## Screening crystals of four elements for a target effective hole mass

We have 11 crystals of four elements and want the one whose effective hole mass is 1.75 mₑ, give or take 0.06 mₑ. Each candidate is calculated separately with rSCAN in VASP 6.6.1. Before these calculations, the structures had been relaxed with a different method, PBEsol. The minimum direct gap of every candidate is available from previous calculations, listed below.

| candidate | structure | minimum direct gap (eV) |
|---|---|---|
| HfTiPb2O6 | R3m | 3.1 |
| Sr3NbAlO7 | I4mm | 1.0 |
| Ga2InAs2P | Imm2 | 0.8 |
| Zn2HgTe2Se | I-4m2 | 0.7 |
| Sc2GaInO6 | P-3m1 | 2.8 |
| Al2GaAsP2 | P3m1 | 2.1 |
| Li2TaNbO6 | R-3 | 3.4 |
| Al2BAsP2 | P3m1 | 1.5 |
| AlGa2P2N | Cm | 0.8 |
| YScAl2O6 | Fm-3m | 2.1 |
| AlGaIn2O6 | P-6m2 | 2.8 |

Among crystals of four elements, a larger minimum direct gap has mostly gone together with a larger effective hole mass in earlier results, and we can use that to pick candidates.

I started with Sc2GaInO6, which gives 0.78 mₑ.

The result is below the target, so I moved to a crystal with a larger minimum direct gap, namely Li2TaNbO6 (3.4 eV). That gives 1.72 mₑ.

So this crystal is the one, found after two runs.